Finding the right strain along [0001] under uniaxial stress for a chosen minimum direct gap in GaInP2 (P3m1)

At which strain along [0001] under uniaxial stress does the minimum direct gap of GaInP2 (P3m1) reach 0.585 eV, to within 0.010 eV? Calculations with WC in FLEUR can answer that. The atoms sit where a prior relaxation with PBEsol placed them. The search is confined to 0, +1.2, +2.4 and +3.6 %, as these are the only settings at which runs can be made.

At +3.6 %, the starting point, the result is 0.377 eV. A shortfall at the very edge of the range tells us where not to look. The search therefore continues on the one remaining side with +2.4 %, which returns 0.472 eV. Going by a straight line through the last two runs, the target should be near +1.0 %. The nearest setting, +1.2 %, produces 0.543 eV. Drawing a straight line through the last two results points to roughly +0.5 %. The closest setting on offer, 0 %, yields 0.584 eV. That is within the tolerance, so the search ends after four runs.